At what strain along [100] under uniaxial stress does the mean nearest-neighbour distance of Co5NiIr2 (C2/m) come to 2.5200 Å, within 0.0003 Å? I answered this with PBEsol calculations in VASP 6.6.1. The calculations were limited to the settings -1.6, -0.8, 0, +0.8 and +1.6 %. Any answer therefore refers to one of these values rather than to a point in between.

At 0 %, the first calculation gives 2.5189 Å. It is known that stretching a crystal usually moves its atoms apart. As the result up to this point was too low, this pointed towards +1.6 %, which gave 2.5201 Å. This is within the tolerance, so the search ended here.